## Searching crystals that contain phosphorus for a wanted volume per atom

The task: among 14 crystals that contain phosphorus, find one with a volume per atom of 11.851 Å³, within 0.500 Å³. Each candidate takes a MACE-MPA-0 calculation in MACE, run one after another.

For guidance we use the mean atomic mass, which is known for all candidates:

| candidate | mean atomic mass (u) |
|---|---|
| Al3Sb3As4P2 (Cm) | 67.32 |
| Al2Ga2PN3 (Cm) | 33.30 |
| Sc2Ga2PN3 (I4/mmm) | 37.79 |
| Zn3P2 (Ia-3) | 51.62 |
| PtP2 (C2/c) | 85.68 |
| Al4Ga4AsP3N4 (R3m) | 38.17 |
| K3Nb2Ag6PS12 (I222) | 56.92 |
| VCo2MoP4 (P-6m2) | 48.58 |
| AlGa2InP4 (P3m1) | 50.64 |
| FeCuP (P-62m) | 50.12 |
| KMg4As2P (P4/mmm) | 39.64 |
| B4AsP3 (P-43m) | 26.39 |
| GaIn3P4 (Amm2) | 67.26 |
| ScRuP (P-62m) | 59.00 |

We can use a trend from earlier results: in crystals that contain phosphorus, a higher mean atomic mass usually comes with a larger volume per atom.

We start with Zn3P2. Its volume per atom comes out as 18.910 Å³.

That is too high, so the next crystal should have a lower mean atomic mass: Al2Ga2PN3, with 33.30 u. It gives 13.464 Å³.

A straight line through the last two results puts the target at a mean atomic mass of about 27.87 u. Of the crystals left, B4AsP3 (26.39 u) comes nearest, and it gives 12.151 Å³.

This is the crystal we were looking for.